At which biaxial strain in the (001) plane does the mean nearest-neighbour distance of Fe2Ni3Pt3 (P-4m2) reach 2.5473 Å, within 0.0010 Å? Calculations with EAM in LAMMPS 22 Jul 2025 are used to find out. The available settings are limited to -3, -2, -1 and 0 %.

Run one is at 0 % and comes out at 2.5503 Å. The current value is too high. It is known that stretching a crystal usually moves its atoms apart, so −2 % is the sensible next setting. It gives 2.5355 Å.

One result is on each side of the target, at −2 % and 0 %. The run at −1 % in between comes out at 2.5471 Å. That falls within tolerance, which finishes the search in three runs.

All of the runs above appear in the following table, in order of execution.

| strain (%) | mean nearest-neighbour distance (Å) |
|---|---|
| 0 | 2.5503 |
| −2 | 2.5355 |
| −1 | 2.5471 |